### Finding the strain along [100] under uniaxial stress at which MgCuPCl (Pmm2) reaches a chosen transverse strain

Using SIESTA with PW91, several runs were made to find the strain along [100] under uniaxial stress at which MgCuPCl (Pmm2) has a transverse strain of 0.118 %, allowing a difference of 0.030 %. Only a fixed set of settings is available for the runs, namely -1.5, -0.75, +0.75 and +1.5 %.

At -1.5 %, the first calculation gives 0.249 %.

The current result is too high. From physics it is known that a crystal that is stretched in one direction usually shrinks across it. Following this, the next run used -0.75 % and gave 0.128 %. This result is close enough to the target of 0.118 %, and the search stops after two runs.